**Screening crystals that contain lutetium for band gap**

Which of 12 crystals that contain lutetium has a band gap of 2.32 eV, to within 0.20 eV? The band gap is obtained candidate by candidate from PBE calculations in GPAW.

Already known for all candidates is the mean atomic mass, shown in the table below.

```
candidate              mean atomic mass (u)
LuTaO4 (P2/c)                         69.99
Lu2Al3In3 (Pmm2)                      96.92
LuY3Al2O9 (P31m)                      42.64
CeLuSn6 (P4/mmm)                     128.42
LuCdSn (half-Heusler)                135.36
LuYO3 (P6_3/mmc)                      62.37
LuTiH4 (P4/mmm)                       37.81
LuAl3O6 (R3)                          35.19
LuTe (rock salt)                     151.28
Lu3C2I (P-3m1)                       112.64
CsRbLu2Se4 (P1)                      110.53
K2LaLuS4 (C2/m)                       65.04
```

The choice of candidates rests on a trend seen in earlier results for crystals that contain lutetium, where a higher mean atomic mass mostly comes with a smaller band gap. The search begins with LuCdSn, whose band gap comes out as 0.00 eV. A result below the target calls for a crystal with a lower mean atomic mass. The next candidate, Lu2Al3In3 (96.92 u), gives 0.00 eV. The value lies below the target. The search therefore moves to LuY3Al2O9, with a lower mean atomic mass of 42.64 u, and obtains 3.84 eV. Joining the two latest results by a straight line gives a mean atomic mass of roughly 64.13 u for the target. Among those left, K2LaLuS4 (65.04 u) is nearest, and its result is 2.43 eV. The result matches the target of 2.32 eV within the tolerance, so this is the crystal that was looked for.